Using VASP with PBEsol, I went through 15 films with (010) faces one at a time to find one with a surface energy of 1.36 J/m², within 0.10 J/m². The table lists the mean nearest-neighbour distance of each candidate, known from previous calculations.

| candidate | crystal structure | film | mean nearest-neighbour distance (Å) |
|---|---|---|---|
| GaIn4As4P(010) | Imm2 | 6.3 Å | 2.56 |
| GaIn2Sb2As(010) | Imm2 | 13.3 Å | 2.62 |
| MgZnO2(010) | Pmc2_1 | 16.8 Å | 1.94 |
| Al2GaIn2As5(010) | Cm | 4.1 Å | 2.45 |
| CaBi2(010) | Cmcm | 8.4 Å | 3.25 |
| AlGaInSb3(010) | Cm | 13.3 Å | 2.68 |
| Zr4CN(010) | Cmmm | 15.3 Å | 2.25 |
| TaNb2CN2(010) | Imm2 | 4.4 Å | 2.12 |
| TiNi(010) | P2_1/m | 7.9 Å | 2.43 |
| CoB4(010) | Pnnm | 10.6 Å | 1.76 |
| Al4RuMo(010) | Cmmm | 4.2 Å | 2.57 |
| Co4Rh(010) | Immm | 5.2 Å | 2.41 |
| NbAl2Ru3(010) | Cmmm | 19.1 Å | 2.60 |
| MgZn2CdTe4(010) | Cm | 11.0 Å | 2.65 |
| Ti3CN2(010) | Cmmm | 6.4 Å | 2.06 |

Guide for the choice: in earlier results for films with (010) faces, those with a larger mean nearest-neighbour distance mostly have a lower surface energy.

First candidate: AlGaInSb3(010). Its surface energy comes out at 0.48 J/m².

The result is below the target, so the next candidate should have a smaller mean nearest-neighbour distance. Co4Rh(010) has 2.41 Å and comes out at 2.88 J/m².

A linear estimate from the two most recent results suggests a mean nearest-neighbour distance of approximately 2.58 Å. The nearest remaining candidate is Al4RuMo(010), with 2.57 Å, which yields 1.38 J/m².

This crystal fits the target of 1.36 J/m². The search ends here.